# ScGa2Mo (Pmm2): the biaxial strain in the (001) plane needed for a target volume per atom

At which biaxial strain in the (001) plane does the volume per atom of ScGa2Mo (Pmm2) reach 17.002 Å³, within 0.030 Å³? PBEsol calculations in SIESTA 5.4.2 answer this. No setting other than -1, 0, +1 and +2 % can be run.

Starting at 0 %, the value is 16.818 Å³. The value so far is too low. Since stretching a crystal usually gives it more volume, the next run uses +1 %, which gives 17.000 Å³. The result lies close enough to 17.002 Å³, within the tolerance, and the search is complete.